We search for the strain along [100] under uniaxial stress that brings the band gap of AlIn3N4 (Pm) to 0.35 eV within 0.01 eV, using PBEsol in VASP. Runs are available at -2, -1, 0, +1 and +2 % and at no other setting.

The search begins at +1 %, which gives 0.30 eV.

This is too low, and one run does not show which way to go, so we try 0 % next. It gives 0.36 eV.

This falls inside the tolerance, and no further run is needed.

Interpolating between the runs, we expect exactly 0.35 eV at about +0.17 %.